### Search among crystals that contain lanthanum for a given mean nearest-neighbour distance

I want to find which of the 14 crystals that contain lanthanum reaches a mean nearest-neighbour distance of 2.15 Å, within 0.05 Å. To answer this I calculate one candidate at a time with rSCAN in GPAW 26.7.0.

I start from the mean atomic mass, which is available for all candidates:

```
candidate,structure,mean atomic mass (u)
LaGa6,Pm-3m,79.61
LaYBe3As4,P-6m2,61.62
LaZn,CsCl type,102.14
Li2La,P6/mmm,50.93
LaB6,Pm-3m,29.11
LaAs,rock salt,106.92
KLaHfTiO6,F-43m,50.04
CsLaNi4As4,C2/m,80.63
CsLaCl4,R-3m,68.94
LaMg3,Fm-3m,52.96
LaMg,CsCl type,81.61
LaS,rock salt,85.48
LaScTaNbO8,I-4,48.81
LaP,rock salt,84.94
```

Among crystals that contain lanthanum, a higher mean atomic mass has mostly gone with a larger mean nearest-neighbour distance in earlier results, so I chose the next candidate on that basis. For LaB6, the first candidate, I get 1.86 Å. The value lies below the target, which points to a higher mean atomic mass. The next candidate is LaScTaNbO8, with 48.81 u, and it yields 1.95 Å. A straight line through the last two points gives a target mean atomic mass of roughly 92.59 u. Among those left, LaS is closest at 85.48 u, and its result is 2.94 Å. A straight line through the last two results puts the target at a mean atomic mass of about 56.22 u. Of the remaining candidates, LaMg3 comes nearest (52.96 u), and it gives 3.25 Å. With LaMg3 the result moved away from the target. So mean atomic mass alone does not settle it, and I continue. Since the result is above the target, I picked a crystal with a lower mean atomic mass: KLaHfTiO6, at 50.04 u. It gives 2.14 Å. That is within tolerance of the target, so this is the crystal the search was for.